Calculations with PBEsol in the unnamed plane-wave code are used to find the biaxial strain in the (111) plane at which AlFe3 (Fm-3m) attains a net spin moment per atom of 1.388 μB, to within 0.008 μB. Runs can be carried out at -2, -1, 0, +1 and +2 %, and at no other setting.

A first calculation at 0 % yields 1.440 μB. This value is too high, and a single run does not show which direction to take, so a second run is made at -1 %. It gives 1.407 μB.

By a linear estimate through the last two points, the target lies at about -1.6 %. The next run therefore uses -2 % and gives 1.366 μB. The search ends without a setting that satisfies the tolerance. The results for -2 % and -1 %, adjacent among the available settings, bracket the target of 1.388 μB without falling within the tolerance of it. The closest result is 1.407 μB, obtained with -1 %. A straight line between the two results meets the target near -1.5 %.

In the order in which they were performed, the runs are as follows.

```
strain (%)  net moment per atom (μB)
0                              1.440
-1                             1.407
-2                             1.366
```